The in-plane stress of MnSe (R-3m) is to be brought to 0.965 GPa, within 0.200 GPa, by choosing the biaxial strain in the (0001) plane. Each run is a MACE-MPA-0 calculation in MACE. Restrict the search to -2, -1, +1 and +2 %, since these are the only settings at which runs can be carried out.

Run 1 at −1 %: −0.958 GPa. The value so far is too low. Since more stretching needs more tensile stress, the next setting to try is +2 %, which gives 1.929 GPa. A linear estimate from the last two runs puts the target near +1.0 %. We take the closest setting, +1 %, and obtain 0.967 GPa. That lies within the tolerance, and the search is complete after three runs.